**Biaxial strain in the (0001) plane required for a given volume per atom of AlGa2As3 (P3m1)**

Question: at which biaxial strain in the (0001) plane does the volume per atom of AlGa2As3 (P3m1) reach 22.421 Å³, within 0.070 Å³? Calculations with PET-MAD-S 1.6 in UPET are used to answer it. The settings at which a run can be performed are -1.2, 0, +1.2 and +2.4 %, and no intermediate values are available.

The search starts at 0 %, which gives 22.874 Å³. So far the result is too high. It is known that stretching a crystal usually gives it more volume. The next setting is therefore -1.2 %, and it yields 22.441 Å³. The value is within the tolerance. The search ends.